Identifying a crystal with a given effective electron mass among crystals that contain iodine

The aim was to find, among 8 crystals that contain iodine, a crystal whose effective electron mass equals 0.330 mₑ to within 0.010 mₑ. Each candidate was calculated in turn using PBE+D3 in GPAW 26.7.0. The table below gives the minimum direct gap of every candidate as known from previous calculations.

| candidate | minimum direct gap (eV) |
|---|---|
| CdHgI4 (P-4m2) | 1.56 |
| Ca2PI (R-3m) | 1.88 |
| Na3I2Cl (P-3m1) | 3.43 |
| MgZnAsI (P3m1) | 0.43 |
| MgZnPI (P3m1) | 0.82 |
| CsSrI3 (cubic perovskite) | 3.95 |
| CsBaI3 (cubic perovskite) | 3.74 |
| AuI (P4_2/ncm) | 1.61 |

The selection relied on a trend seen in earlier results for crystals that contain iodine, in which a larger minimum direct gap usually accompanies a larger effective electron mass.

For the first candidate, CsBaI3, the calculation gave 0.380 mₑ. The result lies above the target. The next candidate, Na3I2Cl, has a smaller minimum direct gap (3.43 eV) and gave 0.327 mₑ. This crystal thus satisfies the target of 0.330 mₑ and concludes the search.